We seek the thickness of a film with (100) faces for which the calculated density of states near the Fermi level of TaWN2 (Imm2) equals 0.36 states/eV per atom within 0.03 states/eV per atom. All runs use PBE in GPAW. For this question, the available settings are 4.4, 5.8, 7.3 and 8.8 Å only.

We begin at 5.8 Å, which yields 0.64 states/eV per atom. The result exceeds the target, but from one run alone the direction of change is unknown. A second run at 4.4 Å gives 0.88 states/eV per atom. The value moved away from the target, so the direction is reversed. At 7.3 Å the result is 0.49 states/eV per atom. Since the last step did not go far enough, the search proceeds to 8.8 Å, where the result is 0.37 states/eV per atom. The result lies within the tolerance of the target value, and the search stops after four runs.